Matching a wanted formation energy among crystals that contain aluminium

Among 14 crystals that contain aluminium, we seek one whose formation energy is -0.3745 eV/atom, within 0.0500 eV/atom. Calculations with PBEsol in VASP check the candidates one at a time. Past calculations have worked out the volume per atom for each of these crystals. The table below collects them.

| candidate | volume per atom (Å³) |
|---|---|
| AlGa4Sb3P2 (R3m) | 25.2 |
| Al2InAs2P (Cm) | 23.6 |
| Al2Ga2As3N (Pm) | 19.4 |
| Al3Fe4Ni (Cmmm) | 11.1 |
| Al5Ni2CuRu2 (P2/m) | 12.6 |
| Zn3AlGaO6 (R3m) | 10.9 |
| ScAlBN3 (P-3m1) | 10.2 |
| YSc2Al3N6 (P2/m) | 10.8 |
| Al6Ni (R-3m) | 15.0 |
| Sc2Al2InN5 (Immm) | 10.5 |
| AlGa2BAs4 (Pm) | 20.3 |
| ScAlInN3 (I4mm) | 10.9 |
| AlNiCu (Imma) | 12.2 |
| Sr2AlInSn2 (P6_3mc) | 29.0 |

The choice follows a trend seen in earlier results for crystals that contain aluminium. In these crystals, the formation energy mostly rises with the volume per atom. A larger volume per atom usually means a higher formation energy. First up is ScAlInN3, with a formation energy of -0.9586 eV/atom. Too low. Al2Ga2As3N has a larger volume per atom, namely 19.4 Å³, so it comes next. It gives -0.3306 eV/atom. So the search has found its crystal. It took two runs.